This section records a search for the biaxial strain in the (100) plane at which the band gap of ZrHfGe2O8 (P2) equals 3.06 eV to within 0.01 eV. All runs used PBE in SIESTA 5.4.2. I can only run the calculation at the following settings: -1, -0.5, 0, +0.5 and +1 %.

The first run, at 0 %, gives 2.99 eV. Too low, but from one run alone I could not tell which way to move. A second run at +0.5 % gives 2.96 eV.

Drawing a straight line through the last two points puts the target at about -1.17 %. At -1 %, the closest available setting, the result is 3.05 eV. With this result the search is finished, after three runs in total.